### Screening crystals of space group R32 for a wanted band gap

Among 14 crystals of space group R32, which one has a band gap of 1.349 eV, within 0.200 eV? We calculate the band gap one candidate at a time with r2SCAN in VASP. Before any of this, the structures had been relaxed with a different method, PBEsol. To guide the choice, this is the mean atomic mass of every candidate, already known:

| candidate | mean atomic mass (u) |
|---|---|
| Sc2ZrPbO6 | 48.4 |
| ScAlO3 | 24.0 |
| Y2TiGeO6 | 39.4 |
| ScInO3 | 41.6 |
| LuAl2BO6 | 33.6 |
| Cr6As5P | 59.8 |
| Ag5As | 102.4 |
| CaZrCo2O6 | 34.5 |
| Y2TiSnO6 | 44.0 |
| CrMo2N3 | 47.7 |
| CaZrRu2O6 | 42.9 |
| Y2SnPbO6 | 60.0 |
| LaRu2BiO6 | 64.6 |
| LiTa2AgO6 | 57.3 |

Among earlier results for crystals of space group R32, those with a higher mean atomic mass mostly have a smaller band gap, so that is what guides the choice here.

1. The first calculation is for LiTa2AgO6, and the result is 2.263 eV.
2. We're above the target, so we pick LaRu2BiO6, whose mean atomic mass of 64.6 u is higher. That gives 0.000 eV.
3. Following a straight line through the last two results lands at a mean atomic mass near 60.2 u. Y2SnPbO6, at 60.0 u, is the nearest remaining match, and it gives 1.425 eV.

This is the one we wanted, and the search ends after three runs.